# The biaxial strain in the (001) plane that gives ZrSiGe2O8 (Cmmm) a chosen maximum zone-centre phonon frequency without LO shift

We seek the biaxial strain in the (001) plane for which the maximum zone-centre phonon frequency without LO shift of ZrSiGe2O8 (Cmmm) equals 849 cm⁻¹ within 3 cm⁻¹. The calculations are done with PBEsol using VASP. Runs were possible only at the settings -1.6, -0.8, 0, +0.8 and +1.6 %.

The starting point is −1.6 %. It gives 877 cm⁻¹.

Since the first setting lies at one end of the range, a result that is too high leaves only one side open. The search moves to −0.8 %. This run gives 858 cm⁻¹.

Moving further in the same direction, we run at +0.8 %. It returns 824 cm⁻¹.

The target lies between the results at −0.8 % and +0.8 %. The next run is at 0 %, between them. It gives 841 cm⁻¹.

The target of 849 cm⁻¹ is not reached within the tolerance by any available setting. It lies between the results of the neighbouring settings −0.8 % and 0 %. The nearer result is 841 cm⁻¹, obtained with 0 %. A linear estimate places the target at about −0.38 %.